This section searches 13 crystals of space group R3m for one whose minimum direct gap equals 2.5 eV, allowing a deviation of 0.1 eV. Each candidate is calculated separately in VASP 6.6.1 with PBEsol.

Previous calculations have established the formation energy of each candidate. The table below presents these values.

| candidate | formation energy (eV/atom) |
|---|---|
| CsBrO3 | -0.79 |
| MgZnCd3Te5 | -0.46 |
| ScGaN2 | -1.09 |
| Al2Ga3N5 | -0.97 |
| AlGa3Sb4 | -0.12 |
| AlGaIn3P5 | -0.29 |
| Cs2HfI3Cl3 | -1.76 |
| B4SbAs2P | 0.06 |
| Sc2O3 | -3.52 |
| MgAlGaO4 | -2.48 |
| LuScNi2Sb2 | -0.92 |
| Cs2TeI3Cl3 | -1.19 |
| Al3B2As2P3 | -0.18 |

As earlier results for crystals of space group R3m show, those with a higher formation energy mostly have a smaller minimum direct gap, and this relationship informs the order in which candidates are examined.

For Cs2TeI3Cl3, the first crystal considered, the minimum direct gap comes out as 2.0 eV.

Since the result falls short of the target, the next candidate is chosen with a lower formation energy. This is Cs2HfI3Cl3, with a formation energy of -1.76 eV/atom, and its calculation yields 2.5 eV.

This crystal is therefore the one that was sought, and the search ends after two runs.